### Screening crystals of space group F-43m for a chosen value of effective hole mass

Among 10 crystals of space group F-43m, we look for one whose effective hole mass is 0.13 mₑ, allowing 0.03 mₑ. Each candidate's effective hole mass is calculated in turn using PBEsol in GPAW 26.7.0.

For reference, the table lists the band gap of each candidate, taken from earlier calculations.

<table>
<tr><th>candidate</th><th>band gap (eV)</th></tr>
<tr><td>MgAl4CdO8</td><td>3.5</td></tr>
<tr><td>Si7PbC8</td><td>1.5</td></tr>
<tr><td>Li2CuSb</td><td>0.5</td></tr>
<tr><td>Na4WMoO8</td><td>4.6</td></tr>
<tr><td>KLaNbBiO6</td><td>0.5</td></tr>
<tr><td>BaCaMgTeO6</td><td>2.5</td></tr>
<tr><td>HfTiSnPbO6</td><td>2.0</td></tr>
<tr><td>Si7GeC8</td><td>1.3</td></tr>
<tr><td>CsRbYTlCl6</td><td>3.8</td></tr>
<tr><td>Si7SnC8</td><td>1.3</td></tr>
</table>

To decide which candidate to try, we rely on earlier results for crystals of space group F-43m, in which those with a larger band gap mostly also have a larger effective hole mass.

The search starts with Si7GeC8, for which the result is 0.51 mₑ. Since the result is above the target, we turn to a crystal with a smaller band gap, namely Li2CuSb (0.5 eV). It gives 0.14 mₑ. This is the crystal we were looking for, so the search ends here after two runs.